### Finding a crystal with a given minimum direct gap among crystals that contain tellurium

Among 12 crystals that contain tellurium, which one has a minimum direct gap close to 1.268 eV? We accept anything within 0.040 eV. Each run is an LDA calculation in PySCF 2.15.1. The atoms were not relaxed in these runs. That step had been done before, with r2SCAN+D3(BJ).

Before any run, we have the mean atomic mass of each candidate. It is listed below.

| candidate | mean atomic mass (u) |
|---|---|
| ScInTe3 (P3m1) | 109 |
| Bi5SbTe5Se4 (P3m1) | 141 |
| Mo2TeSe2S (Pm) | 85 |
| MoTeS (P6_3mc) | 85 |
| WTeSe (P6_3mc) | 130 |
| WMoTeS3 (Cm) | 84 |
| Bi4Sb2Te9 (C2/m) | 149 |
| Sb4Te2Se3S (Cm) | 101 |
| Bi2Te2Se (R3m) | 150 |
| BiSbTe3 (C2/m) | 143 |
| BiSbTe3 (R3m) | 143 |
| WMoTe2Se2 (P-6m2) | 115 |

Among crystals that contain tellurium, earlier results link the two properties. A higher mean atomic mass mostly comes with a smaller minimum direct gap. That guides the next choice.

1. We calculate BiSbTe3 (R3m) first and get 0.203 eV.
2. That is too low. So we want a crystal whose mean atomic mass is lower. We take WMoTeS3, with a mean atomic mass of 84 u. It gives 1.247 eV.

That result falls inside the tolerance. The search ends here with this crystal, after two runs.